## Picking out one of the crystals of four elements by its volume per atom

The task: find, among 14 crystals of four elements, a crystal whose volume per atom is 21.983 Å³, within 0.700 Å³. Each candidate gets its own LDA calculation in GPAW.

Our starting point is the mean atomic mass of each candidate, listed below.

```json
[
  {"candidate": "TiSnPb2O6 (Pmm2)", "mean atomic mass (u)": 68},
  {"candidate": "TiTaCN (P4/mmm)", "mean atomic mass (u)": 64},
  {"candidate": "Hf3Mo3C2N4 (P3m1)", "mean atomic mass (u)": 75},
  {"candidate": "AlGa2As2P (Imm2)", "mean atomic mass (u)": 58},
  {"candidate": "SiGeN2O (Cc)", "mean atomic mass (u)": 29},
  {"candidate": "Ba2CaPbO (P4/mmm)", "mean atomic mass (u)": 108},
  {"candidate": "Zn4TeSe2S (Pmm2)", "mean atomic mass (u)": 72},
  {"candidate": "Hf2TiSiO8 (I-4m2)", "mean atomic mass (u)": 47},
  {"candidate": "ZrTiGe2O8 (Immm)", "mean atomic mass (u)": 34},
  {"candidate": "Ba2ZnMoO6 (Fm-3m)", "mean atomic mass (u)": 53},
  {"candidate": "TiAlRuW (F-43m)", "mean atomic mass (u)": 90},
  {"candidate": "LuMgScO4 (I4mm)", "mean atomic mass (u)": 44},
  {"candidate": "CsKMgSe2 (P-4m2)", "mean atomic mass (u)": 71},
  {"candidate": "Be2SiSnN4 (Aem2)", "mean atomic mass (u)": 28}
]
```

The choice follows a trend seen in earlier results for crystals of four elements. Those with a higher mean atomic mass mostly have a larger volume per atom.

First we calculate LuMgScO4, which gives a volume per atom of 10.689 Å³.

The result falls short, so we pick Zn4TeSe2S, whose mean atomic mass is higher at 72 u. We obtain 21.835 Å³.

The result lies within the tolerance of the target, which makes this the crystal we seek.